## Tuning the longitudinal speed of sound of BP (zinc blende) by share of B replaced by Al

For BP (zinc blende), we need the share of B replaced by Al at which its longitudinal speed of sound comes to 7.7 km/s within 0.1 km/s. We find it with PET-OMAD-S runs in UPET 0.3.1. Any run has to use one of 0, 33.3, 66.7 and 100 %.

Starting at 33.3 %, the calculation yields 9.3 km/s. That is too high, and one run does not show which way to go, so a second run follows at 0 %. It gives 10.6 km/s.

Linearly, the last two runs point to about 74 %. Running at 66.7 %, the nearest available, yields 8.3 km/s. The step went the right way but not far enough, so we go on to 100 %. It gives 7.7 km/s. The target of 7.7 km/s is thus met within the tolerance after four runs.